### Finding the biaxial strain in its plane at which BiIO (single layer) reaches a target film height

For BiIO (single layer), which biaxial strain in its plane brings the film height to 5.95 Å? We accept a result within 0.01 Å. Calculations are done with PBEsol, using GPAW. Only 0, +0.75, +1.5 and +2.25 % can be used as settings.

We start at 0 %. The result is 6.11 Å. The first run used the setting at one end of the range, and its value came out too high. Only settings on one side remain, so +1.5 % is next. It gives 6.01 Å.

The linear estimate from the last two runs is about +2.40 %. We take +2.25 %, the closest available setting. The result is 5.95 Å. Close enough. The search stops after three runs.

Below are all the runs from above. They appear in the order in which they were made.

| strain (%) | height (Å) |
|---|---|
| 0 | 6.11 |
| 1.5 | 6.01 |
| 2.25 | 5.95 |